## Which of the crystals that contain phosphorus meets a minimum direct gap target

Of 15 crystals that contain phosphorus, which reaches a minimum direct gap of 0.792 eV (tolerance 0.050 eV)? Each candidate is calculated in turn with PBEsol in the unnamed code. Volume per atom of each candidate, from earlier calculations:

```
candidate     structure  volume per atom (Å³)
AlGaIn2As2P2       Fmm2                  24.0
Al7As5P2            R3m                  22.1
Ga3In2P5            R3m                  22.2
Ga5AsP4              Cm                  20.6
Zn3Si2GeP6           C2                  19.0
Al6Sb3As2P           Pm                  25.4
In4AsP3            Amm2                  26.1
Al2CuPSe2         I-4m2                  21.0
Al2In3SbP4           Cm                  24.9
AlIn4P5             R3m                  24.3
AlGaIn2As3P          Cm                  24.6
GaP            wurtzite                  20.1
AlGaIn3P5            Cm                  23.2
Al2InAsP2            Cm                  22.7
In5AsP4            Imm2                  25.9
```

The choice of candidate relies on earlier results for crystals that contain phosphorus, in which a larger volume per atom mostly came with a smaller minimum direct gap.

Run 1: Al7As5P2. Result 2.063 eV. Since the value is above the target, In4AsP3 follows, with its larger volume per atom of 26.1 Å³. It gives 0.274 eV. Straight-line estimate: volume per atom 24.9 Å³. Next: Al2In3SbP4, at 24.9 Å³. Result 0.767 eV. This crystal is the one sought. Search complete.